Screening crystals of space group Imm2 that contain nitrogen for a target density

This memo reports a search among 11 crystals of space group Imm2 that contain nitrogen for one with a density of 5.73 g/cm³, to within 0.10 g/cm³. Candidates are calculated one after another with PBE+D4 using CP2K 2026.2. Listed below is the mean atomic mass of each candidate, known in advance.

| candidate | mean atomic mass (u) |
|---|---|
| Ga3SbPN | 63 |
| In3SbPN | 85 |
| Al3SbPN | 41 |
| NaNO2 | 17 |
| AlGa2As2N | 55 |
| B4PN3 | 15 |
| Ga3AsN2 | 52 |
| Ga4PN3 | 44 |
| In3AsN2 | 75 |
| Al3AsN2 | 31 |
| P3N5 | 20 |

For crystals of space group Imm2 that contain nitrogen, earlier results link a higher mean atomic mass to a higher density in most cases. The choice of candidates follows that trend.

NaNO2 was calculated first and gives 2.11 g/cm³. The value is below target. A higher mean atomic mass should help, so In3SbPN (mean atomic mass 85 u) was run next and gives 5.71 g/cm³. In3SbPN meets the target with 5.71 g/cm³, after two runs.